Among 13 crystals that contain aluminium, we look for a phonon-limited resistivity at 300 K of 4.06 μΩ cm, allowing a tolerance of 1.00 μΩ cm. The phonon-limited resistivity at 300 K is computed with r2SCAN in the unnamed plane-wave code, one candidate at a time. As a starting point, the table below gives the Drude plasma energy of each candidate, taken from earlier calculations.

```
candidate,Drude plasma energy (eV)
TaAl3Ni2 (P4/mmm),4.8
Al2CuRh (Heusler),7.5
TiTaAlW (P4mm),3.0
Ta2Al3Ni (R-3m),3.6
SrAl2 (cubic Laves),5.3
AlGaNi2 (P4/mmm),7.3
AlB2 (P6/mmm),9.2
AlCu (WC type),6.1
AlGa2AsN2 (P3m1),2.5
TiAl (Pmma),3.7
AlNiRh (P3m1),5.5
Al2Ni (P2_1/m),4.6
Al3PtRu2 (P4/mmm),5.6
```

For crystals that contain aluminium, earlier results indicate that the phonon-limited resistivity at 300 K is mostly lower when the Drude plasma energy is higher. The search makes use of this.

The search begins with AlNiRh. Its phonon-limited resistivity at 300 K is 9.56 μΩ cm. Since the result is too high, the next candidate should have a higher Drude plasma energy. We choose AlCu, with 6.1 eV, and obtain 7.11 μΩ cm. From the last two results, a linear estimate suggests a Drude plasma energy of about 6.8 eV. We therefore calculate AlGaNi2, whose Drude plasma energy of 7.3 eV is the closest left, and obtain 7.55 μΩ cm. The calculation for AlGaNi2 does not follow the rule of thumb, since the result moves away from the target. Other factors besides the Drude plasma energy matter, so we continue. With the result above the target, we continue with Al2CuRh, whose Drude plasma energy is higher at 7.5 eV. It gives 10.78 μΩ cm. Against the expected trend, Al2CuRh moves the result away from the target, which shows that the Drude plasma energy is not all that counts. We continue the search. With the result above the target, we continue with AlB2, whose Drude plasma energy is higher at 9.2 eV. It gives 3.97 μΩ cm. This crystal matches the target of 4.06 μΩ cm within the tolerance and is the one that was looked for.